Finding the share of Hg replaced by Pb that gives HgSe (zinc blende) a target density

At what share of Hg replaced by Pb does the density of HgSe (zinc blende) reach 7.3 g/cm³, to within 0.1 g/cm³? This is answered with a series of r2SCAN calculations in the unnamed plane-wave code. The workflow supports runs at the following settings only: 0, 25, 50, 75 and 100 %.

A first calculation at 0 % returns 7.9 g/cm³. The first run used a setting at the end of the available range, and its result was too high. Only settings on one side therefore remain, and the next to try is 50 %, which gives 6.8 g/cm³. A straight line through the last two runs reaches the target at about 27 %. The nearest available setting is 25 %, which gives 7.3 g/cm³. This lies within the tolerance, so the search ends.